Runs with GLLB-SC in GPAW 26.7.0 search for the pressure that brings the minimum direct gap of Al2InAs2P (I-4m2) to 2.32 eV, within 0.01 eV. These calculations used structures already relaxed with r2SCAN. The available settings are 0, 0.5, 1 and 2 GPa, and nothing in between can be run.

Starting at 0 GPa yields 2.26 eV. Already at an end of the range, the first run gave a value that is too low. That leaves settings on one side only. Next is 0.5 GPa, which gives 2.29 eV.

Drawing a straight line through the last two results puts the target at about 1.00 GPa. The run at 1 GPa, the nearest setting, gives 2.32 eV. Close enough to 2.32 eV. The search stops after three runs.